# Search over biaxial strain in its plane for a chosen minimum direct gap of SnSe (single layer)

For SnSe (single layer), the biaxial strain in its plane giving a minimum direct gap of 0.89 eV, to within 0.02 eV, was sought through a series of calculations with PBEsol in Quantum ESPRESSO. Structural relaxation had been carried out earlier with a different method, PBE. At no setting other than 0, +1.2, +2.4 and +4.8 % was a run possible.

The first run, at +2.4 %, gave 1.10 eV.

The value lay above the target. Since a single run gave no direction, a second was made at +1.2 %, giving 1.00 eV.

A straight line through the last two runs reached the target at about -0.1 %. The nearest available setting, 0 %, gave 0.90 eV.

With this value inside the tolerance, the search was complete after three runs.

A record of all runs, kept in the order in which they were made, follows.

```
strain (%),minimum direct gap (eV)
2.4,1.10
1.2,1.00
0,0.90
```